Among point defects in crystals that contain selenium, a crystal with the wanted change in volume per atom

Goal: find, among 11 point defects in crystals that contain selenium, a crystal whose change in volume per atom is 1.898 % give or take 0.100 %. Method: r2SCAN, code: unnamed code, one crystal per run. Earlier calculations give the distance to the site's neighbours for each candidate, as listed below.

```
candidate    crystal structure                      defect  mean distance to neighbours (Å)
InAgSe2                   R-3m  Hg-doped, cell of 28 atoms                             2.86
RuTeSe                  Pmn2_1  Bi-doped, cell of 24 atoms                             2.71
SrYCuSe3                  Cmcm                      25% Pd                             2.58
Sn4Te2SeS5                  Cm                     16.7% I                             3.18
InAg2BSe4                  I-4  Ti-doped, cell of 32 atoms                             2.48
Ga2SeS2                 I4_1md  Sn-doped, cell of 30 atoms                             2.62
Pb3SeS2                 I4/mmm   I-doped, cell of 30 atoms                             3.28
Sn4TeSe2S5                  Cm  Bi-doped, cell of 24 atoms                             2.88
MgZn6Te2Se5                R3m  Fe-doped, cell of 42 atoms                             2.59
Cd5Hg2Te6Se               Imm2   P-doped, cell of 28 atoms                             2.51
CdSe               zinc blende  Sb-doped, cell of 32 atoms                             2.81
```

Earlier results tell us that for point defects in crystals that contain selenium, the change in volume per atom is mostly larger when the distance to the site's neighbours is larger. That guides the choice here.

We start with Sb-doped CdSe, which gives 2.379 %. That is too high, so next we take a crystal with a smaller distance to the site's neighbours: Bi-doped RuTeSe, whose distance to the site's neighbours is 2.71 Å. It gives 2.141 %. A linear estimate from the last two results points to a distance to the site's neighbours of about 2.61 Å. The closest remaining candidate is Sn-doped Ga2SeS2, at 2.62 Å. It gives 2.075 %. To bring the value down we choose a smaller distance to the site's neighbours: Fe-doped MgZn6Te2Se5 has 2.59 Å and gives −0.023 %. No crystal was found in this search. The rule we followed, read together with the values calculated so far, puts the distance to the site's neighbours of the wanted crystal between 2.59 Å and 2.62 Å. We have no untried candidate in that interval, so the search stops. Of everything computed, Sn-doped Ga2SeS2 came nearest, with 2.075 %.